Which strain along [11-20] under uniaxial stress gives Hf4TiCN4 (R3m) a density of 11.946 g/cm³, within 0.007 g/cm³? We address this with PBE calculations in VASP. Calculations are available only at -0.75, 0, +0.75 and +1.5 %.

The initial setting is 0 %. It yields 12.040 g/cm³. The current result is too high. It is known that stretching a crystal usually lowers its density. This points to +0.75 %, which yields 11.995 g/cm³. A linear estimate from the last two runs points to about +1.57 %. We run the closest available setting, +1.5 %. This yields 11.951 g/cm³. With this result inside the tolerance, the search stops.